The question is which of 12 crystals of space group P31m that contain nitrogen has a minimum direct gap of 0.6 eV, within 0.1 eV. To answer it, the minimum direct gap is calculated with PBEsol in the unnamed plane-wave code, one candidate after the other. Below, the formation energy of each candidate is given as found in earlier calculations.

| candidate | formation energy (eV/atom) |
|---|---|
| Al6PN5 | −1.208 |
| ScIn5N6 | −0.281 |
| AlIn2B3N6 | −0.283 |
| Sc6AsN5 | −1.626 |
| B6PN5 | −0.868 |
| AlGa3In2N6 | −0.502 |
| Ga6AsN5 | −0.399 |
| Ga6PN5 | −0.453 |
| AlGa2In3N6 | −0.352 |
| Al5InN6 | −1.208 |
| AlIn5N6 | −0.226 |
| Al5GaN6 | −1.323 |

Earlier results for crystals of space group P31m that contain nitrogen show that those with a higher formation energy mostly have a smaller minimum direct gap. This guides the choice of candidates. The first candidate is AlIn2B3N6, and its minimum direct gap comes out as 2.0 eV. Too high. A higher formation energy should help, so AlIn5N6 (−0.226 eV/atom) comes next and yields 0.3 eV. The result lies below the target. The next candidate therefore has a lower formation energy: ScIn5N6, at −0.281 eV/atom, which gives 0.7 eV. This crystal meets the target within the tolerance, which ends the search after three runs.